Reaching a target volume per atom for SrTiO3 (cubic perovskite) by varying the pressure

The aim here is to find the pressure at which SrTiO3 (cubic perovskite) has a volume per atom of 11.746 Å³, to within 0.010 Å³, using r2SCAN in the unnamed code. Runs are only possible at the following settings: 0, 1.5, 3 and 4.5 GPa.

We start at 0 GPa, which gives 11.927 Å³.

So far the value is too high. Since pressure lowers the volume per atom, the next run moves to the side that this points to, with 3 GPa, and gives 11.746 Å³. That is within the tolerance, so the search stops here.